Among 8 films with (100) faces, you look for an ionisation energy of 7.6 eV, with a tolerance of 0.1 eV. The calculations run one by one in CP2K with PBE+D3. Previous calculations supply the mean nearest-neighbour distance of all candidates, listed below.

| candidate | crystal structure | film | mean nearest-neighbour distance (Å) |
|---|---|---|---|
| AlNO4(100) | I-4 | 4.6 Å | 1.4125 |
| CuBiTeO(100) | P4/nmm | 8.0 Å | 2.3641 |
| SnO2(100) | rutile | 7.2 Å | 2.0628 |
| Si2Ge3C(100) | Imm2 | 3.6 Å | 2.1208 |
| Bi2SO2(100) | I4/mmm | 7.6 Å | 2.3314 |
| LaCuSeO(100) | P4/nmm | 4.1 Å | 2.3611 |
| Al2O3(100) | C2/m | 5.8 Å | 1.7955 |
| BAsO4(100) | I-4 | 4.5 Å | 1.5039 |

For films with (100) faces, previous calculations show that mean nearest-neighbour distance and ionisation energy mostly move in opposite directions. A larger mean nearest-neighbour distance thus points to a lower ionisation energy, and we choose accordingly.

The first candidate is Bi2SO2(100), and its ionisation energy comes out as 5.1 eV.

Too low, so you choose Al2O3(100), whose mean nearest-neighbour distance is smaller at 1.7955 Å. The calculation gives 7.0 eV.

To raise the value, you take BAsO4(100), with a smaller mean nearest-neighbour distance (1.5039 Å), and obtain 6.3 eV.

BAsO4(100) goes against the rule of thumb and takes the value further from the target. Clearly the mean nearest-neighbour distance alone does not decide, and you carry on. Since the value falls short of the target, AlNO4(100) comes next, with a smaller mean nearest-neighbour distance of 1.4125 Å. It gives 7.6 eV.

The value is close enough to 7.6 eV, so this crystal is the answer.